Among 11 films that contain germanium, one with an ionisation energy of 8.54 eV, within 0.10 eV, is sought. Candidates are calculated one at a time with r2SCAN in VASP. Before these calculations, the structures were relaxed with LDA.

The band gap of each candidate, known from earlier calculations, is listed below.

| candidate | crystal structure | film | band gap (eV) |
|---|---|---|---|
| GeS2(10-11) | P3_221 | 8.0 Å | 0.94 |
| Sc2GeTe3Se(010) | Imm2 | 5.7 Å | 0.48 |
| GeSn(10-10) | wurtzite | 11.1 Å, H-capped | 0.85 |
| Ge5Te4S(010) | Cm | 6.1 Å | 0.52 |
| GeSnS2(010) | Cm | 7.7 Å | 0.95 |
| Sc2GeTe2Se2(100) | Imm2 | 8.3 Å | 0.49 |
| SiGeO4(100) | Pmn2_1 | 8.3 Å | 1.91 |
| GeO2(0001) | P3_121 | 9.4 Å | 3.55 |
| Si3Ge(100) | C2/m | 18.9 Å, H-capped | 0.97 |
| Si2GeN4(010) | P2_1/m | 7.4 Å | 1.29 |
| Ge2Sb2Se5(010) | Cm | 11.2 Å | 0.61 |

Earlier results for films that contain germanium show that those with a larger band gap mostly have a higher ionisation energy. The choice of candidate follows this rule.

Starting with Si3Ge(100), the result is 4.76 eV. This result is too low, so a crystal with a larger band gap is taken next: GeO2(0001), with a band gap of 3.55 eV. It gives 8.49 eV. The result meets the target of 8.54 eV within the tolerance, so this is the crystal sought.